## Finding the strain along [010] under uniaxial stress that gives ZrGeO4 (P2_1/m) a chosen uniaxial stress

In this search, the setting that changes is the strain along [010] under uniaxial stress, and the goal is a uniaxial stress of -3.24 GPa for ZrGeO4 (P2_1/m), within 0.30 GPa. All runs use PBE in GPAW. The calculations can only be carried out at a fixed set of settings, namely -2, -1, +1 and +2 %.

Starting at +1 %, the calculation returns 1.64 GPa. The value so far is too high. Since more stretching needs more tensile stress, the next setting to try is -1 %, on the side this points to. It gives -1.67 GPa.

The last two points, joined by a straight line, suggest about -1.9 %. So the next run is at -2 %, the nearest setting, with a result of -3.38 GPa. This result is within the tolerance, which brings the search to an end.

Taken together, the runs described above look like this, listed in the order they were performed.

\begin{tabular}{lr}
\hline
strain (\%) & uniaxial stress (GPa) \\
\hline
1 & 1.64 \\
-1 & -1.67 \\
-2 & -3.38 \\
\hline
\end{tabular}